### What share of Si replaced by Ti gives SiO2 (P3_121) the wanted mean nearest-neighbour distance

Target for SiO2 (P3_121): a mean nearest-neighbour distance of 1.630 Å, within 0.009 Å. I vary the share of Si replaced by Ti and calculate each setting with PBE in GPAW. Runs are possible at 0, 33.3, 66.7 and 100 % only, so I have to work with those points.

The first setting I try is 100 %. Result: 1.822 Å. With the first run at an end of the range and its value too high, only settings on one side remain. I tried 66.7 % and got 1.722 Å. From a straight line through the last two runs the target should lie at about 36 %. At 33.3 %, the closest I can use, I get 1.661 Å. That moved the right way but not far enough, so I go further, to 0 %. It gives 1.636 Å. This is close enough to 1.630 Å, and the search ends.

For reference, here are all the runs, in the order I ran them.

```
share replaced (%)  mean nearest-neighbour distance (Å)
100                                               1.822
66.7                                              1.722
33.3                                              1.661
0                                                 1.636
```